### Searching point defects in crystals that contain molybdenum for a given change in volume per atom

We seek, among 9 point defects in crystals that contain molybdenum, one with a change in volume per atom of 3.7 % (tolerance 0.2 %). Candidates are calculated one by one with rev-vdW-DF2 in VASP.

For reference, earlier calculations provide the distance to the site's neighbours of every candidate:

\begin{tabular}{lrrr}
\hline
candidate & crystal structure & defect & mean distance to neighbours (Å) \\
\hline
WMo3Te5Se3 & P3m1 & As-doped, cell of 36 atoms & 2.5703 \\
Mo4Se5S3 & P3m1 & Sc-doped, cell of 36 atoms & 2.5879 \\
WMoTe2S2 & P-6m2 & As-doped, cell of 24 atoms & 2.5765 \\
Ti2TaMoSe8 & Pmm2 & Hf-doped, cell of 24 atoms & 2.6381 \\
W3MoSe4S4 & Pm & P-doped, cell of 24 atoms & 2.4215 \\
Mo4Te6SeS & Pm & In-doped, cell of 24 atoms & 2.9769 \\
NbW2MoS8 & Pmm2 & Bi-doped, cell of 24 atoms & 2.6535 \\
W3MoTe2Se6 & P3m1 & 5.56\% P & 2.4080 \\
WMoTe2Se2 & P3m1 & I-doped, cell of 24 atoms & 2.7774 \\
\hline
\end{tabular}

Among point defects in crystals that contain molybdenum, a larger distance to the site's neighbours has mostly gone with a larger change in volume per atom in earlier results, and we use this to choose. First, I-doped WMoTe2Se2: -0.5 %. Too low, so In-doped Mo4Te6SeS is tried next, with its larger distance to the site's neighbours of 2.9769 Å. Result: 3.8 %. This crystal therefore meets the requirement, which ends the search.